The effective hole mass of crystals that contain zinc and the choice of a candidate

Here the task is to find, among 10 crystals that contain zinc, a crystal with an effective hole mass of 0.232 mₑ, within 0.040 mₑ. The effective hole mass is calculated in VASP with PBE, candidate by candidate. All structures used here had first been relaxed with PBEsol. The band gap of every candidate is known from previous calculations and is collected in the following table.

| candidate | structure | band gap (eV) |
|---|---|---|
| SrZnPF | P4/nmm | 0.89 |
| ZnCO3 | R-3c | 3.71 |
| MgZnS2 | P3m1 | 2.52 |
| ZnCd3HgTe5 | Cm | 0.48 |
| ZnCd3Te2Se2 | Pm | 0.49 |
| MgZn4S5 | I-4 | 2.46 |
| Zn2Cd2SeS3 | P3m1 | 0.90 |
| Mg2ZnCdO4 | P3m1 | 1.02 |
| MgSc4ZnO8 | F-43m | 3.65 |
| MgZnAl4O8 | F-43m | 4.47 |

Earlier results for crystals that contain zinc show that those with a larger band gap mostly have a larger effective hole mass. This relation guides the choice among the candidates.

First, Mg2ZnCdO4 is calculated. Its effective hole mass comes out as 1.099 mₑ. The value exceeds the target, so the search moves to a smaller band gap, taking ZnCd3HgTe5 (0.48 eV). Its result is 0.116 mₑ. A linear estimate from the last two results places the target near a band gap of 0.54 eV. The closest remaining candidate is ZnCd3Te2Se2, at 0.49 eV, which yields 0.184 mₑ. To raise the value, a crystal with a larger band gap is needed. SrZnPF, with 0.89 eV, gives 0.442 mₑ. Across four runs, the search narrowed the band gap of the wanted crystal to the interval from 0.49 eV to 0.89 eV, as the results and the guiding rule require. The candidate list holds no untried crystal in that interval, and the search ends without a result. The closest value obtained was that of ZnCd3Te2Se2, 0.184 mₑ.